### Matching a target band gap within crystals that contain zinc

Which of 11 crystals that contain zinc comes to a band gap of 1.674 eV, give or take 0.100 eV? To find out, WC calculations in SIESTA are run for one candidate at a time. All structures were first relaxed with PBEsol, and the properties were then calculated on those geometries. For each candidate, the table gives the mean atomic mass, which is known in advance.

<table>
<tr><th>candidate</th><th>structure</th><th>mean atomic mass (u)</th></tr>
<tr><td>CaZn5CdNi5</td><td>P3m1</td><td>64</td></tr>
<tr><td>CaZn5CdPt5</td><td>P3m1</td><td>121</td></tr>
<tr><td>TiZnO3</td><td>R-3</td><td>32</td></tr>
<tr><td>CaZn5CdPd5</td><td>P3m1</td><td>84</td></tr>
<tr><td>ZnSiO3</td><td>C2/m</td><td>28</td></tr>
<tr><td>Zn3SeS2</td><td>P3m1</td><td>57</td></tr>
<tr><td>MnZnTe2</td><td>P-4m2</td><td>94</td></tr>
<tr><td>MgZn2O3</td><td>Cmc2_1</td><td>34</td></tr>
<tr><td>ZnCd3S4</td><td>P-43m</td><td>66</td></tr>
<tr><td>Ba2ZnH6</td><td>I4/mmm</td><td>38</td></tr>
<tr><td>Zn2Cd5O7</td><td>C2/m</td><td>57</td></tr>
</table>

Among crystals that contain zinc, a higher mean atomic mass has generally gone together with a smaller band gap in earlier results, which helps to decide which candidate to try.

The crystal ZnSiO3 comes first, and its band gap turns out to be 2.932 eV.

That is too high, so a crystal with a higher mean atomic mass is chosen next: Zn2Cd5O7, whose mean atomic mass is 57 u. It gives 0.000 eV.

Following a straight line through the last two results, the target should lie at a mean atomic mass of about 40 u. The nearest candidate still available is Ba2ZnH6, with 38 u, and it gives 1.538 eV.

A straight line through the last two results puts the target at a mean atomic mass of about 36 u. Of the candidates left, MgZn2O3 comes nearest, at 34 u, and gives 1.716 eV.

This meets the target of 1.674 eV within the tolerance, so this crystal is the match, after four runs.